The biaxial strain in the (111) plane at which the density of C (diamond) attains 3.49 g/cm³, to within 0.01 g/cm³, is to be determined. For this purpose, calculations are carried out with PBEsol using Quantum ESPRESSO 7.5. The settings open to calculation are restricted to -1, -0.5, 0, +0.5 and +1 %.

The search is begun at -1 %, where 3.62 g/cm³ is obtained. The value obtained so far is too high. Since stretching a crystal usually lowers its density, the next run is made at -0.5 %, which gives 3.59 g/cm³. A straight line drawn through the last two points meets the target at about +1.17 %. The next run is carried out at the nearest available setting, +1 %, with the result 3.49 g/cm³. With this result the target of 3.49 g/cm³ is reached within the tolerance, and the search is ended.